The goal was to identify which of 8 crystals that contain platinum has a phonon-limited hole mobility at 300 K of 286 cm²/(V s) to within 30 cm²/(V s). For this purpose, the phonon-limited hole mobility at 300 K was calculated with r2SCAN in VASP 6.6.1, one candidate after another. Mobilities combine HSE06 bands (VASP) with GGA electron–phonon couplings (Quantum ESPRESSO).

The table below lists the band gap of each candidate, as known from earlier calculations.

```json
[
  {"candidate": "TaGaPt", "band gap (eV)": 1.258},
  {"candidate": "NbGaPt", "band gap (eV)": 0.725},
  {"candidate": "TiPtSi", "band gap (eV)": 1.102},
  {"candidate": "TiPtGe", "band gap (eV)": 1.095},
  {"candidate": "TiPtSn", "band gap (eV)": 0.985},
  {"candidate": "ZrPtGe", "band gap (eV)": 1.361},
  {"candidate": "TaAlPt", "band gap (eV)": 0.825},
  {"candidate": "NbInPt", "band gap (eV)": 0.707}
]
```

Earlier results for crystals that contain platinum link a larger band gap to a lower phonon-limited hole mobility at 300 K in most cases, and this tendency served as a guide in choosing among them.

For the first candidate, TiPtGe, we obtain a phonon-limited hole mobility at 300 K of 86 cm²/(V s). As the value lies below the target, the search continued with TiPtSn, which has a smaller band gap of 0.985 eV and gives 59 cm²/(V s). The value for TiPtSn departs further from the target, against the expected trend, so the band gap evidently does not determine the outcome on its own. We nevertheless continued the search. As the value lies below the target, the search continued with TaAlPt, which has a smaller band gap of 0.825 eV and gives 275 cm²/(V s). Its value matches the target of 286 cm²/(V s) within the tolerance, so this is the crystal that was sought.